Finding the strain along [001] under uniaxial stress at which CsCoCuS2 (I-4m2) reaches a chosen volume per atom

Using MACE 0.3.16 with MACE-MPA-0, several runs were made to find the strain along [001] under uniaxial stress at which CsCoCuS2 (I-4m2) has a volume per atom of 22.04 Å³, allowing a difference of 0.02 Å³. It should be kept in mind that runs are possible only at 0, +1.5, +3 and +4.5 %.

The search starts at +3 %, where the result is 21.87 Å³. At this stage the value is too low. Since stretching a crystal usually gives it more volume, the search moved to +4.5 %, and the calculation there gave 22.03 Å³. This meets the target of 22.04 Å³ within the tolerance, and the search ends.